Selecting from crystals of four elements by target minimum direct gap

This brief searches 13 crystals of four elements for a minimum direct gap of 4.409 eV within 0.100 eV. Candidates are calculated one by one with PBEsol in CP2K. Each structure had first been relaxed with r2SCAN.

The candidates are listed below with their mean atomic mass, which is already known.

```
candidate           mean atomic mass (u)
Li2ZrTeO6 (R3)                     32.87
KScTi2O6 (Amm2)                    27.58
LaSn2BiO6 (R-3)                    68.13
HfTiGe2O8 (I-4)                    41.63
Mg3SnPb2Se6 (C2/m)                 89.99
HfSnPb2O6 (P4/mmm)                 80.76
Li2HfTeO6 (R3)                     41.60
Hf2NbGaO8 (I-4)                    53.97
Li4HfCO6 (C2)                      26.19
CaInAsSe (R3m)                     77.20
BaZr2PbO6 (Cm)                     62.30
Al2In3As3P2 (Cm)                   68.51
BaCaZr2O6 (P4/mmm)                 45.59
```

Among crystals of four elements, a higher mean atomic mass has mostly gone with a smaller minimum direct gap in earlier results. The choice follows this.

The first candidate is Li2HfTeO6, with a minimum direct gap of 3.637 eV.

As the value is below the target, KScTi2O6 is chosen next for its lower mean atomic mass of 27.58 u. It yields 2.937 eV.

Contrary to the rule of thumb, the result for KScTi2O6 moves away from the target, so the mean atomic mass is only a rough guide. The search continues. As the value is below the target, Li4HfCO6 is chosen next for its lower mean atomic mass of 26.19 u. It yields 4.395 eV.

The result is close enough to the target, and the search among crystals stops here.